At what share of Si replaced by Sn does Si (diamond) reach a mean nearest-neighbour distance of 2.383 Å, to within 0.009 Å? Calculations with PBE in CP2K answer this. The runs are restricted to 0, 12.5, 62.5, 75 and 100 %. No other settings can be used.

A first calculation at 12.5 % yields 2.413 Å. The value is too high, but one run alone does not tell us which way to move. A second run at 62.5 % gives 2.683 Å. Since the last step took the result further from the target, we go the other way to 0 %. The result is 2.366 Å. The search ends without a match. 0 % and 12.5 % are adjacent settings whose results bracket 2.383 Å, yet both fall outside the tolerance. 0 % comes closest, giving 2.366 Å. Interpolating linearly between them puts the target at roughly 5 %.